The goal: among 8 crystals that contain silicon, find a bulk modulus of 235.0 GPa. Within 5.0 GPa is fine. The bulk modulus comes from PET-MAD-S 1.6, run in UPET, candidate by candidate. Each candidate has a known volume per atom from earlier calculations. They are listed below.

| candidate | volume per atom (Å³) |
|---|---|
| Si3N4 (P6_3/m) | 10.39 |
| Si4Ge3C (P-43m) | 17.98 |
| Mg4Si2GeSnN8 (P1) | 11.70 |
| W3MoSi8 (Immm) | 13.31 |
| Si5Ge6Sn3 (R3m) | 24.27 |
| MoSi2C3 (P3m1) | 11.12 |
| Si2Sn3C3 (P3m1) | 16.65 |
| ZrSi4GeN8 (R3m) | 9.49 |

Here is a useful trend. Among crystals that contain silicon, when the volume per atom is larger, the bulk modulus is mostly lower. Earlier results show this. We follow it.

Let's begin with Mg4Si2GeSnN8. We get 156.4 GPa. Too low. So next we want a smaller volume per atom. That's ZrSi4GeN8, at 9.49 Å³. It gives 254.5 GPa. Draw a straight line through the last two results. Target at a volume per atom of about 9.93 Å³. So we take Si3N4, whose volume per atom is 10.39 Å³. That gives 236.9 GPa. That is close enough to 235.0 GPa. We are done after three runs.